### Finding which of the crystals that contain copper reach a wanted Fermi velocity

Here 8 crystals that contain copper are screened for a Fermi velocity of 2.99 ×10⁵ m/s, within 0.40 ×10⁵ m/s. The Fermi velocity of each candidate is computed separately with optB88-vdW in VASP. The geometries used here come from an earlier relaxation with PBEsol.

The table below gives the known mean atomic mass for every candidate.

```
candidate	mean atomic mass (u)
CuIr (R-3m)	127.9
In3Cu (I4/mmm)	102.0
CoCu (WC type)	61.2
In3Cu (Cu3Au type)	102.0
MgCuBi (half-Heusler)	98.9
CoNi2Cu (P2/m)	60.0
CuPd2Sn (P-6m2)	98.8
CoCuAg2 (P2/m)	84.6
```

For crystals that contain copper, earlier results link mean atomic mass and Fermi velocity. Those with a higher mean atomic mass mostly have a higher Fermi velocity. This relation guides the choice.

The first candidate, In3Cu (Cu3Au type), gives 13.16 ×10⁵ m/s. Since the result lies above the target, a crystal with a lower mean atomic mass is taken next: CoNi2Cu, at 60.0 u, which gives 2.37 ×10⁵ m/s. Line through the last two results: mean atomic mass ≈ 62.4 u. Nearest candidate left is CoCu at 61.2 u. It gives 3.05 ×10⁵ m/s. This crystal is therefore the one that was sought.